# Search for the biaxial strain in the (11-20) plane that gives SiC (P6_3mc) the wanted in-plane stress

Here the question is at what biaxial strain in the (11-20) plane the in-plane stress of SiC (P6_3mc) comes to 8.58 GPa within 0.90 GPa, and it is answered by PBEsol calculations run in VASP. At -1.6, -0.8, +0.8 and +1.6 %, and at no other setting, runs could be performed.

The first run, at −1.6 %, gives −9.09 GPa. The value obtained so far is too low. Since more stretching needs more tensile stress, the next run uses +0.8 %, which gives 4.30 GPa.

The linear estimate based on the last two runs is about +1.57 %. Running at the nearest available setting, +1.6 %, yields 8.42 GPa. That is close enough to 8.58 GPa, and the search concludes after three runs.